At what pressure does V2GeO (Cmmm) reach a Fermi velocity of 3.415 ×10⁵ m/s, to within 0.020 ×10⁵ m/s? To find out, we run PBEsol calculations in VASP 6.6.1 at several settings. Only the following settings are available for runs: 0, 4, 8, 12 and 16 GPa.

Our first setting is 0 GPa, which gives 2.938 ×10⁵ m/s. With the first run at the end of the range already too low, every remaining candidate lies on one side. The workflow picks 4 GPa and obtains 3.083 ×10⁵ m/s. A linear estimate from the last two runs suggests 13.2 GPa. The nearest setting on offer is 12 GPa, and it gives 3.338 ×10⁵ m/s. From the last two runs, a linear estimate lands at about 14.4 GPa. The closest setting we have is 16 GPa. There the value is 3.458 ×10⁵ m/s. The closest result is 3.458 ×10⁵ m/s, from 16 GPa, but it is still outside the tolerance. The target 3.415 ×10⁵ m/s lies between the results for the neighbouring settings 12 GPa and 16 GPa, and a linear estimate places it at about 14.6 GPa.

For reference, here are all of the runs from this section in the order they were made.

```
pressure (GPa)	mean Fermi velocity (×10⁵ m/s)
0	2.938
4	3.083
12	3.338
16	3.458
```